This search covers 12 crystals that contain magnesium. The aim is a formation energy of -2.5817 eV/atom, within 0.1000 eV/atom, calculated with PBEsol in VASP, one crystal after another. For guidance we list the known mean atomic mass of each candidate:

```
candidate	structure	mean atomic mass (u)
MgAu2Sn2Pb	R3m	143.8
Mg3AsP	P-42m	35.8
Mg2Co3Pd3C2	P-4m2	56.9
MgSnS2	P4/mmm	51.8
Mg8Si3Sn	Pm-3m	33.1
Mg2GeSe2O2	Cm	44.5
Mg2TiGeO6	C2/m	26.5
Mg5Ga2In	C222	47.0
MgZnSi2O6	I222	24.2
MgZn2BeS4	R3m	36.5
MgCd6O7	C2/m	57.9
MgZnO2	Pmm2	30.4
```

Within crystals that contain magnesium, earlier results show that a higher mean atomic mass mostly means a higher formation energy. The search relies on this rule for these crystals only.

Starting candidate MgSnS2. Result: -0.8654 eV/atom. That is too high, so we move to a crystal with a lower mean atomic mass: MgZnSi2O6, at 24.2 u. It gives -2.5858 eV/atom. This crystal fits -2.5817 eV/atom, so the search closes after two runs.